A search through sheets that contain niobium for a specific interlayer binding energy

The question is which of 8 sheets that contain niobium has an interlayer binding energy of 0.4487 J/m², within 0.0060 J/m². The interlayer binding energy is calculated with PBE+D3(BJ) in VASP, one candidate at a time. The layer spacing of every candidate is available from previous calculations, listed below.

<table>
<tr><th>candidate</th><th>form</th><th>layer spacing (Å)</th></tr>
<tr><td>NbBrN</td><td>parallel, Br over Nb</td><td>5.65</td></tr>
<tr><td>NbS2</td><td>parallel, S over S</td><td>6.36</td></tr>
<tr><td>NbSeS</td><td>parallel, Se over a hollow</td><td>6.07</td></tr>
<tr><td>NbTeSe</td><td>turned 180°, Se over Te</td><td>7.07</td></tr>
<tr><td>NbIN</td><td>turned 180°, I over I</td><td>12.08</td></tr>
<tr><td>NbSe2</td><td>turned 180°, Se over Nb</td><td>6.34</td></tr>
<tr><td>NbSbC2</td><td>turned 180°, Sb over Nb</td><td>6.10</td></tr>
<tr><td>NbSO</td><td>parallel, O over a hollow</td><td>5.48</td></tr>
</table>

For sheets that contain niobium, previous results suggest that the layer spacing and the interlayer binding energy tend to move in opposite directions. So a candidate with a larger layer spacing is likely to have a lower interlayer binding energy.

I started with NbTeSe, which gives 0.4051 J/m².

That is too low, so the next candidate should have a smaller layer spacing: NbS2, with 6.36 Å. It gives 0.3803 J/m².

That goes against the rule of thumb: NbS2 is further from the target, so the layer spacing alone doesn't decide it. To bring the value up, the next candidate needs a smaller layer spacing. That is NbBrN, with 5.65 Å, which gives 0.4446 J/m².

So this crystal is the one, found after three runs.